# Finding the biaxial strain in the (001) plane at which ZnBeO2 (Pmn2_1) reaches a target density

To find the biaxial strain in the (001) plane that gives ZnBeO2 (Pmn2_1) a density of 4.838 g/cm³ (within 0.009 g/cm³), I ran a series of SevenNet-l3i5 calculations in SevenNet 0.13.0. Runs can be set up at -3, -2, -1 and 0 %, but not at any setting other than these.

The first calculation is at 0 % and yields 4.726 g/cm³. Here it helps to recall that stretching a crystal usually lowers its density. The value is currently too low, so the next run uses -2 % and gives 4.842 g/cm³. This result is close enough to 4.838 g/cm³, and the search ends after two runs.